Target: a minimum direct gap of 0.9 eV within 0.1 eV. Candidates: 14 crystals that contain cadmium. Calculations: GLLB-SC, GPAW, one at a time. Structures: relaxed with r2SCAN before these calculations.

Candidates and their known mean atomic mass:

```
candidate,mean atomic mass (u)
MgCdSeS (P3m1),62
CdCl2 (rutile),61
Mg6ZnCdO8 (P2/m),28
CdHg5Te6 (P1),157
ZnCdTeSe (Pmm2),96
MgCd5SeS5 (Cm),69
Cd2TeSe (Pmn2_1),108
Mg2Cd3Hg3Se8 (P222),101
MgZnCd2Te4 (Cm),103
Mg2Cd3Hg3Te8 (P222),126
BeCdHgSe3 (P3m1),93
ZnCdHgS3 (Cm),79
ZnCdTeSe (R3m),96
In2CdSe4 (I-4),94
```

Earlier results for crystals that contain cadmium show that those with a higher mean atomic mass mostly have a smaller minimum direct gap. This guides the choice among the candidates.

The first candidate is MgCdSeS. Its minimum direct gap: 3.2 eV. Too high. Next candidate, higher in mean atomic mass: Cd2TeSe (108 u), with 1.0 eV. The target is 0.9 eV, and this crystal meets it. Total: two runs.